Among 14 crystals that contain zinc, one with a band gap of 1.80 eV is wanted, to within 0.10 eV. The band gap is obtained for each candidate in turn with vdW-DF-cx, using SIESTA. Before these calculations, the crystal structures were relaxed with PBE.

Known values of mean atomic mass for the candidates are as follows.

| candidate | structure | mean atomic mass (u) |
|---|---|---|
| MgHfZn4 | Pmma | 77 |
| Mg4ZnS5 | C2/m | 32 |
| ZnCdSn2O6 | R3 | 51 |
| ZnBe3Te2S2 | R3m | 51 |
| MgZn4CdO6 | Cm | 41 |
| ZnSiN2 | Pna2_1 | 30 |
| CaZnSn2O6 | R3 | 44 |
| BaZnBO3F | P-6 | 40 |
| MgZnSn2O6 | R3 | 42 |
| ZnSnN2 | Pna2_1 | 53 |
| Ba3Nb2ZnO9 | P-3m1 | 54 |
| Zn2CdHgS4 | P3m1 | 72 |
| Ba3Mg2ZnB3O9F3 | R3 | 36 |
| ZnIn4CdO8 | F-43m | 55 |

For crystals that contain zinc, previous results indicate that the mean atomic mass and the band gap tend to move in opposite directions, a higher mean atomic mass mostly accompanying a smaller band gap. The next candidate is chosen with this in mind. The first candidate is ZnSiN2, with a band gap of 3.34 eV. The result is above the target, which points to a crystal with a higher mean atomic mass. CaZnSn2O6, whose mean atomic mass is 44 u, gives 1.86 eV. Being within the tolerance, this crystal satisfies the search, and no further candidates are examined.